### Tuning the work function of Cu (fcc) by thickness of a film with (001) faces

At what thickness of a film with (001) faces does Cu (fcc) attain a work function of 4.749 eV, to within 0.006 eV? Calculations with rVV10 in VASP 6.6.1 are used to answer this. The calculations were performed on structures that had been relaxed with PBE beforehand. Calculations are available only at the following settings: 5.4, 10.9, 16.3 and 21.7 Å.

At 5.4 Å, the initial calculation yields 4.864 eV. The first run lay at the limit of the available settings, and its value is too high. Of the settings left, 10.9 Å is taken next. The result is 4.820 eV. The last step moved in the right direction but not far enough. The next run is therefore made further on, at 21.7 Å, and gives 4.753 eV. The target of 4.749 eV is thereby met within the tolerance, and the search stops here.